## Biaxial strain in the (001) plane as a means of setting the density of states near the Fermi level of CrCoNi2B4 (Pm)

We seek the biaxial strain in the (001) plane at which the density of states near the Fermi level of CrCoNi2B4 (Pm) equals 0.46 states/eV per atom to within 0.01 states/eV per atom. The calculations use PBE as implemented in VASP. Runs are limited to -1.5, -0.75, 0, +0.75 and +1.5 %, and no intermediate settings are available.

We begin at −1.5 %, which gives 0.56 states/eV per atom. A value that is too high at the outermost setting leaves only one direction for the search. The next run therefore used −0.75 %, and the value obtained was 0.54 states/eV per atom. A linear estimate from the last two results places the target near +2.25 %. We therefore run at +1.5 %, the closest available setting, and obtain 0.46 states/eV per atom. With this, the target of 0.46 states/eV per atom is met within the tolerance, and the search stops here.

For reference, every run discussed so far is summarised below, in the order in which it was made.

| strain (%) | DOS within 0.2 eV of the Fermi level (states/eV per atom) |
|---|---|
| −1.5 | 0.56 |
| −0.75 | 0.54 |
| 1.5 | 0.46 |